Searching among crystals of two elements for a target volume per atom

Here the search runs over 13 crystals of two elements, seeking a volume per atom of 29.65 Å³ within 1.00 Å³. We compute one candidate at a time, with PBE in the unnamed code.

We already have the mean atomic mass for all candidates. These values are listed here.

| candidate | structure | mean atomic mass (u) |
|---|---|---|
| PTe3 | Cu3Au type | 103.44 |
| B6Br | Pm-3m | 20.68 |
| KI | Imm2 | 83.00 |
| VS3 | Pm-3n | 36.78 |
| In3As | I4/mmm | 104.85 |
| BaTe | I-4m2 | 132.47 |
| CsAg2 | cubic Laves | 116.22 |
| Hf2B3 | P6/mmm | 77.88 |
| FeNi2 | rutile | 57.74 |
| TeO4 | P4_2/nmc | 38.32 |
| CsCl3 | Cu3Au type | 59.81 |
| Cd2Sn | R-3m | 114.51 |
| ZnSe3 | I4/mmm | 75.57 |

In earlier results for crystals of two elements, candidates with a higher mean atomic mass have mostly had a larger volume per atom, which points the search in a useful direction.

1. The first candidate is Cd2Sn, with a volume per atom of 25.15 Å³.
2. The value is below the target, so we turn to a crystal with a higher mean atomic mass. For BaTe, at 132.47 u, the result is 50.09 Å³.
3. From a straight line through the last two results, the target should lie at a mean atomic mass of about 117.75 u. Among the remaining crystals, CsAg2 is closest with 116.22 u. Its result is 29.55 Å³.

So this crystal is the answer, matching 29.65 Å³ closely enough.